The task is to find, among 10 films that contain cadmium, a crystal with a surface energy of 0.447 J/m², within 0.020 J/m². Each candidate is calculated in turn with PBE in GPAW 26.7.0. Earlier calculations give the mean nearest-neighbour distance of each candidate, listed below.

| candidate | crystal structure | film | mean nearest-neighbour distance (Å) |
|---|---|---|---|
| Cd2TeSe(11-20) | P3m1 | 9.1 Å | 2.68 |
| CdHgS2(11-20) | R3m | 8.4 Å | 2.51 |
| CdPdO2(110) | Pmna | 7.0 Å | 2.04 |
| CdSO4(100) | Pmn2_1 | 13.2 Å | 1.62 |
| CdSnTe3(11-20) | R3m | 6.5 Å | 2.80 |
| HgCdTe2(11-20) | P3m1 | 7.0 Å | 2.81 |
| Cs2CdCl4(100) | I4/mmm | 5.4 Å | 2.83 |
| ZnCdTe2(11-20) | R3m | 4.5 Å | 2.65 |
| CdP2(010) | Pna2_1 | 11.0 Å | 2.33 |
| In3Cd(0001) | P6_3/mmc | 5.4 Å | 3.29 |

In earlier results for films that contain cadmium, mean nearest-neighbour distance and surface energy mostly move in opposite directions: a larger mean nearest-neighbour distance tends to mean a lower surface energy.

The search begins with Cs2CdCl4(100), which gives 0.111 J/m². We need to go up, so we try a smaller mean nearest-neighbour distance: CdP2(010) at 2.33 Å, which gives 0.658 J/m². A straight line through the last two results puts the target at a mean nearest-neighbour distance of about 2.52 Å. Of the crystals left, CdHgS2(11-20) comes nearest, at 2.51 Å, and gives 0.253 J/m². After three runs, the search ends without a match. Judging by the results so far and the rule that guided the search, the crystal we want should have a mean nearest-neighbour distance between 2.33 Å and 2.51 Å, but none of the untried candidates falls in that range. The closest result came from CdHgS2(11-20), at 0.253 J/m².